The task is to find, among 15 crystals of space group R3m that contain oxygen, a crystal whose electronic permittivity is 6.90 to within 0.20. Each candidate is calculated in turn with PBE, using VASP.

Earlier calculations already give the minimum direct gap for each candidate, as listed in the following table.

| candidate | minimum direct gap (eV) |
|---|---|
| RbBrO3 | 4.03 |
| LiNO3 | 2.55 |
| LiNbO3 | 3.72 |
| K2TaNbO6 | 2.28 |
| KIO3 | 2.55 |
| MgTiO3 | 3.14 |
| CaSnO2 | 2.36 |
| RbTaO3 | 3.17 |
| BaPbSO | 1.92 |
| BaSrTi2O6 | 2.35 |
| Ca2ZrHfO6 | 3.73 |
| ZrHfPb2O6 | 3.07 |
| MgHfO3 | 2.64 |
| RbClO3 | 5.35 |
| NaCu3SO | 1.93 |

For crystals of space group R3m that contain oxygen, earlier results suggest that a larger minimum direct gap mostly goes with a lower electronic permittivity. This trend helps us decide which candidate to try next.

1. We start with KIO3, whose electronic permittivity comes out as 3.50.
2. The result lies below the target. Following the rule of thumb, we pick a crystal whose minimum direct gap is smaller, namely BaPbSO (1.92 eV), and obtain 6.97.

This is the crystal we wanted, found after two runs.